# Which thickness of a film with (010) faces gives InAlN2 (Pna2_1) the wanted mean nearest-neighbour distance

The task is to find the thickness of a film with (010) faces at which InAlN2 (Pna2_1) has a mean nearest-neighbour distance of 1.929 Å, to within 0.002 Å. The calculations use r2SCAN in VASP. The calculations can be set up for the following settings and no others: 6.6, 10, 13.3 and 16.6 Å.

A first run at 6.6 Å returns 1.894 Å. The first result, taken at an end of the range, was too low. This leaves only one direction open. Running with 10 Å gives 1.915 Å. The direction was right, the step too short. Going further to 16.6 Å gives 1.930 Å. This meets the target of 1.929 Å within the tolerance, and the search stops.